There are 10 crystals of space group Pmmn to choose from. We want one whose minimum direct gap is 1.78 eV, to within 0.06 eV. The minimum direct gap is calculated for each candidate in turn, with the unnamed plane-wave code at the r2SCAN level.

Earlier calculations give the formation energy of each candidate. The table below lists them.

```
candidate,formation energy (eV/atom)
ZrHfO4,-3.74
YScN2,-2.03
HfTiO4,-3.44
V2O5,-2.47
HfSnO4,-2.72
ScInN2,-1.03
ScAlN2,-1.72
MgCo2O4,-1.77
ScGaN2,-1.16
CaCo2O4,-1.95
```

For crystals of space group Pmmn, earlier results link formation energy and minimum direct gap. As the formation energy rises, the minimum direct gap usually falls. The choice follows that link.

The search begins with HfTiO4, which gives 2.71 eV.

This is too high. So we pick a crystal with a higher formation energy: V2O5, at -2.47 eV/atom. It gives 2.47 eV.

Above target. The next choice is CaCo2O4, with a higher formation energy of -1.95 eV/atom. Its result is 1.78 eV.

This is the crystal the search was after. It took three runs to find it.